Which biaxial strain in the (0001) plane gives ScTaC2 (R-3m) a density of 8.84 g/cm³, within 0.02 g/cm³? Runs with PBEsol in VASP settle it. Runs are possible only at the following settings: -0.8, 0, +0.8 and +1.6 %.

The search starts at 0 %, with a result of 9.05 g/cm³. The current value is too high. It is known that stretching a crystal usually lowers its density. This points to +0.8 %, and the run there gives 8.94 g/cm³.

By a straight line through the last two points, the target lies at about +1.53 %. +1.6 % is the nearest setting and gives 8.85 g/cm³. This meets the target of 8.84 g/cm³ within the tolerance, and the search ends after three runs.